### Identifying, among crystals of space group Cm, a crystal with a specified formation energy

Which of 12 crystals of space group Cm has a formation energy of −0.4224 eV/atom, to within 0.1000 eV/atom? To answer this, the formation energy is calculated with r2SCAN in VASP for one candidate at a time. The mean nearest-neighbour distance of each candidate is known from earlier calculations and is listed below.

| candidate | mean nearest-neighbour distance (Å) |
|---|---|
| LaTa2AlO8 | 1.917 |
| Sc2AlB5N8 | 1.566 |
| Al4GaAsP4 | 2.375 |
| V3MnAl2B4 | 2.032 |
| YGaIn4N6 | 2.079 |
| ZrSi5Ge6 | 2.410 |
| K2Na2H4Se3S | 1.911 |
| Ge2Sb2Se5 | 2.621 |
| ZrHfTi2N4 | 2.150 |
| Si5PbC6 | 1.905 |
| AlGaIn4Sb2P4 | 2.478 |
| Sc2SiGeO7 | 1.749 |

The choice is guided by a trend in earlier results for crystals of space group Cm: those with a larger mean nearest-neighbour distance mostly show a higher formation energy.

Sc2AlB5N8 is calculated first and gives −1.1406 eV/atom. The result lies below the target. A candidate with a larger mean nearest-neighbour distance is therefore selected, namely Sc2SiGeO7, at 1.749 Å, and its calculation yields −3.1307 eV/atom. The result for Sc2SiGeO7 has moved away from the target, contrary to the rule of thumb, which indicates that the mean nearest-neighbour distance is not the only factor involved. The search nonetheless continues. Being too low, this value points to a crystal with a larger mean nearest-neighbour distance. AlGaIn4Sb2P4, with 2.478 Å, is calculated next and gives −0.3538 eV/atom. The result matches the target of −0.4224 eV/atom, so this crystal is the one sought.